This entry follows a search among 15 films with (10-10) faces for a surface energy of 1.63 J/m², to within 0.10 J/m². Each candidate was calculated in turn with PBE in VASP 6.6.1.

Previous calculations already provide the mean nearest-neighbour distance for all candidates. They are collected in the table.

```
candidate       crystal structure    film  mean nearest-neighbour distance (Å)
ZrTiN2(10-10)                R-3m   5.4 Å                                1.998
TaN(10-10)                  P-62m   7.5 Å                                2.095
YSc2N3(10-10)               P-3m1   5.7 Å                                2.034
HfTi2N3(10-10)              P-3m1   5.4 Å                                1.959
PtSb2(10-10)                P-3m1  10.4 Å                                2.652
Ta2N(10-10)             CdI2 type   5.4 Å                                2.099
Zr2HfN3(10-10)              P-3m1  11.2 Å                                2.181
NiS(10-10)              NiAs type   9.0 Å                                2.338
ReMo(10-10)                  R-3m   4.0 Å                                2.551
PbSnS2(10-10)                R-3m   4.8 Å                                2.639
NaInO2(10-10)                R-3m   4.7 Å                                2.130
MgSiP2(10-10)                R-3m   4.1 Å                                2.396
Co2Pd(10-10)             P6_3/mmc  14.5 Å                                2.437
Hf2TiN3(10-10)              P-3m1   8.2 Å                                2.086
NiPd(10-10)                  R-3m   4.7 Å                                2.466
```

Among films with (10-10) faces, a larger mean nearest-neighbour distance has mostly gone with a lower surface energy in earlier results, and the search uses this.

First in line is Co2Pd(10-10). Its surface energy is 1.85 J/m². Too high, so we looked for a larger mean nearest-neighbour distance. The choice is NiPd(10-10), whose mean nearest-neighbour distance is 2.466 Å, and the result is 1.64 J/m². This crystal is the one we were looking for, so the search stops here.